Search over 10 crystals that contain magnesium for a minimum direct gap of 4.9 eV, within 0.2 eV. One SCAN0 calculation per candidate, run in VASP 6.6.1. Structures were relaxed beforehand with r2SCAN. Each candidate's mean atomic mass is known in advance, as follows:

```
candidate              mean atomic mass (u)
MgHgS2 (I-42d)                           72
MgHgTe2 (I-42d)                         120
LiMgN (half-Heusler)                     15
MgHgSe2 (I-42d)                          96
La2MgSiO6 (R-3)                          43
LiMgAs (half-Heusler)                    35
MgTiO3 (R3c)                             24
LiMgP (half-Heusler)                     21
MgCd3O4 (Pmmm)                           53
MgZn3O4 (Pmmm)                           36
```

In earlier results for crystals that contain magnesium, mean atomic mass and minimum direct gap mostly move in opposite directions: a higher mean atomic mass goes with a smaller minimum direct gap. The next candidate is chosen on that basis.

The first candidate is MgHgTe2. Its minimum direct gap comes out as 2.2 eV. Too low, so a crystal with a lower mean atomic mass is next: MgCd3O4 (mean atomic mass 53 u). It gives 2.4 eV. Below target. Next is LiMgN, with a lower mean atomic mass of 15 u: 4.8 eV. This crystal meets the target within the tolerance. The search stops here.